Among 14 crystals of space group Pnma, one with a volume per atom of 8.14 Å³, within 0.30 Å³, was sought. Candidates were calculated one after another with PBE, using VASP 6.6.1. The candidates are listed below with their known mean atomic mass.

```
candidate	mean atomic mass (u)
LuCoSi	87.33
ErNi2Pb	122.96
CaZrTe3	102.82
HoNiSi	83.90
TbCrSe3	89.57
ZrVP	57.71
DyNi2Ge	88.13
TiVGe	57.15
LaCoCu	87.13
HfVP	86.80
TiVP	43.26
VFeBC	32.40
SmCrGe	91.66
NdCoAs	92.70
```

Earlier results for crystals of space group Pnma showed that those with a higher mean atomic mass mostly had a larger volume per atom, and this guided the choice of candidates.

1. TbCrSe3 was calculated first. Its volume per atom was 21.52 Å³.
2. A candidate with a lower mean atomic mass was needed because the result was too high. VFeBC, with 32.40 u, gave 8.35 Å³.

This was the crystal sought, and the search ended after two runs.